Searching crystals of space group R3 for a chosen formation energy

Here the question is which of 16 crystals of space group R3 reaches a formation energy of -2.0348 eV/atom, within 0.1000 eV/atom. The candidates are calculated with MACE-MPA-0 in MACE, one at a time.

We begin with what is already known. Earlier calculations provide the mean nearest-neighbour distance for every candidate, and these values are collected here.

| candidate | mean nearest-neighbour distance (Å) |
|---|---|
| GaInBi2O6 | 2.12 |
| Mg2TiGeS6 | 2.38 |
| Ag2WSnS6 | 2.44 |
| NiPt3Si4 | 2.41 |
| CaMgSiCO6 | 1.60 |
| Mn3FeGe4 | 2.40 |
| Ni3PtGe4 | 2.49 |
| TiCr3Si4 | 2.37 |
| ZnSnBi2O6 | 2.11 |
| ScGaO3 | 2.00 |
| YAl2Ga5O12 | 1.94 |
| Sc2Al5InO12 | 1.92 |
| In6SbAs4P | 2.65 |
| TiCd2SnO6 | 2.04 |
| SnSbPS6 | 2.35 |
| GaIn3O6 | 2.07 |

Earlier results for crystals of space group R3 show that those with a larger mean nearest-neighbour distance mostly have a higher formation energy, and this guides the choice of candidates. We begin with NiPt3Si4. Its formation energy comes out as -0.4307 eV/atom. This is above the target. A smaller mean nearest-neighbour distance should help. ScGaO3 has a mean nearest-neighbour distance of 2.00 Å, and its result is -2.7333 eV/atom. A straight line through the last two results puts the target at a mean nearest-neighbour distance of about 2.12 Å. Of the remaining candidates, GaInBi2O6 comes nearest, with 2.12 Å, and gives -1.5081 eV/atom. Joining the last two results with a straight line points to a mean nearest-neighbour distance near 2.07 Å. The closest remaining candidate is GaIn3O6, at 2.07 Å, which yields -1.7694 eV/atom. This is too high, so a crystal with a smaller mean nearest-neighbour distance comes next: TiCd2SnO6, with 2.04 Å. It gives -1.9794 eV/atom. This matches the target within the tolerance, so this crystal is the one we were looking for.